Finding the strain along [001] under uniaxial stress that gives CaS (rock salt) a target phonon-limited electron mobility at 300 K

We want the phonon-limited electron mobility at 300 K of CaS (rock salt) to come to 78.3 cm²/(V s), give or take 0.5 cm²/(V s), and we look for the strain along [001] under uniaxial stress that does this. Each run is a PBEsol calculation in Quantum ESPRESSO 7.5. The mobility also draws on other calculations: HSE06 bands from VASP, and GGA electron–phonon couplings from Quantum ESPRESSO. Keep in mind that runs are possible only at -2, -1, 0, +1 and +2 %.

The first run, at 0 %, gives 79.9 cm²/(V s).

The value is above the target, but one run does not show the direction. So we try −1 %, which gives 83.9 cm²/(V s).

Since the result moved away from the target, we try the other side at +1 %, which gives 78.0 cm²/(V s).

This matches the target of 78.3 cm²/(V s) within the tolerance, so the search stops after three runs.